Among 15 crystals that contain mercury, one with a volume per atom of 22.91 Å³, within 0.40 Å³, was to be found. Candidates were calculated one at a time with PBEsol in GPAW.

Known values of the mean atomic mass for all candidates are listed below.

| candidate | structure | mean atomic mass (u) |
|---|---|---|
| Mg2HgTe2S | P3m1 | 89.4 |
| Li2Ga2HgAs | P3m1 | 71.5 |
| Zn3HgSe4 | P-43m | 89.1 |
| Hg2SeS | Cm | 128.1 |
| Cu2HgSnSeS3 | Cm | 77.7 |
| LaHg2 | P6/mmm | 180.0 |
| HgPb2TeS2 | P3m1 | 134.5 |
| CdHgS2 | P-4m2 | 94.3 |
| Zn2CdHgP2BrCl | Cm | 77.6 |
| BaSrHgAs2 | P3m1 | 115.1 |
| K2Hg3Ge2S8 | C2 | 72.1 |
| HgPbSe2 | P3m1 | 141.4 |
| Cd3HgSe4 | P-43m | 106.7 |
| Zn3HgTe3S | P3m1 | 101.4 |
| CdHg2Te2Se | P3m1 | 141.3 |

Earlier results for crystals that contain mercury show that those with a higher mean atomic mass mostly have a larger volume per atom, and this was used to guide the choice of candidates.

1. For Zn3HgTe3S, the first candidate, the volume per atom came out as 27.14 Å³.
2. Too high a result was obtained, and the next candidate, Li2Ga2HgAs, was picked for its lower mean atomic mass of 71.5 u. Its result is 18.93 Å³.
3. The last two results, joined by a straight line, reach the target at a mean atomic mass of about 86.0 u. The candidate nearest to this, Zn3HgSe4 (89.1 u), gave 23.88 Å³.
4. The result exceeded the target, and Cu2HgSnSeS3, whose mean atomic mass was 77.7 u, was chosen for its lower mean atomic mass. It gave 21.75 Å³.

No crystal meeting the criteria was identified in four runs. A mean atomic mass in the range 77.7 u to 89.1 u is indicated by the results and by the rule used for the search, but no candidate that has not yet been tried lies in that range. The best result, 23.88 Å³, was obtained for Zn3HgSe4.